The aim is to find the strain along [001] under uniaxial stress at which the Debye temperature of BN (zinc blende) reaches 1893.9 K, within 2.0 K. Calculations with PBEsol in Quantum ESPRESSO are used to answer this. The choice is limited to 0, +1.2, +2.4 and +3.6 %, because runs were possible only at these settings.

The search begins at 0 %, and the result there is 1901.3 K.

With the first run at the limit of the range and its value too high, only the settings on the far side were left to try. +1.2 % came next and gave 1889.7 K.

The search ended without a match. Between the adjacent settings 0 % and +1.2 % the result passes 1893.9 K, but neither setting is within the tolerance. The best is +1.2 %, with 1889.7 K, and a straight line between the two points reaches the target at about +0.8 %.